Finding the biaxial strain in the (0001) plane that gives VAlC2 (P3m1) a chosen mean nearest-neighbour distance

Using PBEsol in VASP, we look for the biaxial strain in the (0001) plane at which VAlC2 (P3m1) has a mean nearest-neighbour distance of 1.994 Å, give or take 0.003 Å. Only the settings -2, -1, 0, +1 and +2 % can be used for runs.

The first run, at 0 %, gives 1.973 Å. The current value is too low. Since stretching a crystal usually moves its atoms apart, the next setting has to lie on the side that corrects this, which is +1 %. It gives 1.988 Å. Still short of the target after a step in the right direction, we go on to +2 %. The result is 1.995 Å. That is close enough to 1.994 Å to fall within the tolerance, and the search stops after three runs.

The table below lists every run described above, in the order in which it was made.

| strain (%) | mean nearest-neighbour distance (Å) |
|---|---|
| 0 | 1.973 |
| 1 | 1.988 |
| 2 | 1.995 |